The question is at which share of Ga replaced by In the formation energy of AlGa3O6 (Cm) reaches -2.445 eV/atom, within 0.020 eV/atom. Calculations with r2SCAN+D4 in the unnamed plane-wave code answer it. Runs are available only at 0, 33.3, 66.7 and 100 %.

Starting at 66.7 %, the calculation gives -2.197 eV/atom.

This is above the target. A second run at 0 % is needed to see the trend. It gives -2.440 eV/atom.

This value lies close enough to the target of -2.445 eV/atom. The search is complete.